**Searching crystals of space group Cm that contain sulfur for a chosen density of states near the Fermi level**

To find a density of states near the Fermi level of 0.344 states/eV per atom, within 0.010 states/eV per atom, among 12 crystals of space group Cm that contain sulfur, we evaluate the candidates one at a time with PBE+D3(BJ) in the unnamed plane-wave code.

Each candidate's mean atomic mass is known in advance, as the following table shows.

| candidate | mean atomic mass (u) |
|---|---|
| NbW2Se3S3 | 88.19 |
| Ta2PdSe3S3 | 89.05 |
| Hf2Te2SeS | 120.54 |
| NbWSe2S2 | 83.13 |
| TiVSnS6 | 45.54 |
| NbSnSe2S2 | 72.28 |
| HfTaSe3S | 104.74 |
| NbMoS4 | 52.85 |
| NbVSnS6 | 50.55 |
| NbWS4 | 67.50 |
| TaSn2Se3S3 | 83.50 |
| TaSn2SeS5 | 73.07 |

Among crystals of space group Cm that contain sulfur, a higher mean atomic mass mostly goes with a lower density of states near the Fermi level, as earlier results show. The search uses this to pick candidates.

A calculation for Hf2Te2SeS, the first candidate, yields 0.155 states/eV per atom.

To raise the result, the next candidate is Ta2PdSe3S3, whose mean atomic mass of 89.05 u is lower. It gives 0.148 states/eV per atom.

Against expectation, Ta2PdSe3S3 lands further from the target. The mean atomic mass alone does not govern the result, so we keep searching. Since the value is too low, the search moves to NbMoS4, whose mean atomic mass is lower at 52.85 u. Its result is 0.486 states/eV per atom.

The linear estimate from the two latest results points to a mean atomic mass near 68.06 u. The closest remaining candidate is NbWS4, at 67.50 u, which yields 0.453 states/eV per atom.

To bring the result down, the next candidate is NbW2Se3S3, whose mean atomic mass of 88.19 u is higher. It gives 0.352 states/eV per atom.

This meets the target of 0.344 states/eV per atom, so this crystal is the one sought.